### The biaxial strain in the (0001) plane at which Li2AgAuSn2 (P-6m2) attains a prescribed volume per atom

This section determines, by calculation with PET-OMAD-S in UPET 0.3.1, the biaxial strain in the (0001) plane that gives Li2AgAuSn2 (P-6m2) a volume per atom of 18.422 Å³ to within 0.060 Å³. At settings other than -2, -1, 0, +1 and +2 %, no runs could be done.

The search begins at 0 %, where the result is 18.982 Å³. It is known that stretching a crystal usually gives it more volume. With the current value too high, the search therefore moves to -2 %, where the result is 18.430 Å³. The result therefore agrees with the target of 18.422 Å³ within the tolerance, and no further run is needed.